Calculations with Tersoff in LAMMPS serve to locate the biaxial strain in the (10-10) plane at which SiGe (P-6m2) reaches a volume per atom of 20.831 Å³, within 0.020 Å³. Runs are possible at -1.5, -1, -0.5 and 0 % only, so the answer has to be one of these settings.

A first run is made at 0 % and gives 21.280 Å³.

The value so far is too high. Since stretching a crystal usually gives it more volume, the next setting is -1 %, which gives 20.974 Å³.

Drawing a straight line through the last two results puts the target at about -1.47 %. Of the available settings, -1.5 % is nearest, and it gives 20.823 Å³.

That result lies close enough to 20.831 Å³, so no further run is needed.